The task is to find, among 13 crystals of space group C2 that contain oxygen, one whose mean nearest-neighbour distance is 1.81 Å within 0.01 Å. Candidates are calculated one by one with PET-OMAD-S, using UPET 0.3.1. The table below lists the mean atomic mass of each candidate, which is already known.

| candidate | mean atomic mass (u) |
|---|---|
| Si2GeO6 | 24.98 |
| Pb3As2O8 | 69.19 |
| Sb2AsPO10 | 36.39 |
| HfSi2O6 | 36.74 |
| ScInSi2O7 | 29.81 |
| ZrSi2O6 | 27.04 |
| MgZn2O3 | 33.84 |
| V2ZnO6 | 29.25 |
| Li2HfMoO6 | 38.43 |
| TiSi2O6 | 22.23 |
| ZrSiO4 | 30.55 |
| SnO2 | 50.24 |
| NaV2BiO7 | 40.53 |

In the search that follows, one guide is the trend seen earlier for crystals of space group C2 that contain oxygen: where the mean atomic mass is higher, the mean nearest-neighbour distance is mostly larger as well.

1. For TiSi2O6, the first candidate, the calculation gives 1.65 Å.
2. Since the value falls short of the target, the search moves to HfSi2O6, whose mean atomic mass of 36.74 u is higher. Its result is 1.66 Å.
3. With the last value too low, SnO2 is taken next, as its mean atomic mass (50.24 u) is higher. The calculation yields 1.95 Å.
4. According to a straight line through the two most recent results, the target corresponds to a mean atomic mass of about 43.72 u. Of the crystals not yet calculated, NaV2BiO7, with 40.53 u, lies nearest, and it gives 1.81 Å.

That matches the target of 1.81 Å within the tolerance, so this is the crystal that was looked for.